**Finding the biaxial strain in the (001) plane that gives IrRuO4 (P2_1/c) its desired density**

The aim here is to find the biaxial strain in the (001) plane at which IrRuO4 (P2_1/c) attains a density of 10.577 g/cm³, to within 0.030 g/cm³. The answer comes from calculations with r2SCAN, run in VASP. Within this study, a crystal can be computed at -4.5, -3, -1.5 and 0 % only.

A first calculation at 0 % yields 10.258 g/cm³. It is well established that stretching a crystal usually lowers its density. As the current result was too low, the setting -3 % was the sensible next choice, and it returned 10.596 g/cm³.

With this result inside the tolerance, the search is complete after two runs. For exactly 10.577 g/cm³, interpolation between the runs gives a setting of about -2.83 %.